We sought the crystal among 12 crystals of space group Immm whose density is 9.383 g/cm³, within 0.200 g/cm³. The density was calculated for one candidate at a time with PBEsol in VASP. The mean atomic mass of each candidate is already known and is listed below.

```
candidate  mean atomic mass (u)
Ba3Al2Si2                    75
Mg2CdO3                      35
EuZnSi                       82
Ba2Bi3                      180
Cd2CuO3                      56
InBi                        162
Pt4Ru                       176
Zr4TiN5                      48
TiNbSi2                      49
Ba2PdO3                      72
Sc3IrC4                      47
Y4InN5                       54
```

The search is guided by a trend seen in earlier results for crystals of space group Immm. In these, a higher mean atomic mass is mostly accompanied by a higher density.

1. The first candidate was Y4InN5, with a density of 6.416 g/cm³.
2. The value was too low. The next candidate, Ba3Al2Si2, has a higher mean atomic mass of 75 u, and it gave 4.100 g/cm³.
3. With Ba3Al2Si2, the result moved away from the target. This shows that the mean atomic mass is not the whole story. With the result below the target, we turned to InBi, whose mean atomic mass of 162 u is higher. It yielded 9.277 g/cm³.

It is therefore the crystal that was looked for. The search required three runs.